# Finding the biaxial strain in the (0001) plane that gives SiGe5N8 (R-3m) a wanted minimum direct gap

Question: what biaxial strain in the (0001) plane gives SiGe5N8 (R-3m) a minimum direct gap of 2.211 eV, within 0.010 eV? Runs at several settings with PBE+D3(BJ) in GPAW answer it. The crystal structures were relaxed beforehand with PBEsol, a different method from the one used for these values. Possible runs are restricted to the settings 0, +1, +2 and +3 %.

At 0 % the result is 2.239 eV.

Next run: +1 %, which gives 2.214 eV. It was chosen because the first run used a setting at one end of the range and gave too high a value, so all remaining candidates lie on one side.

The result falls within the tolerance. No further runs are needed.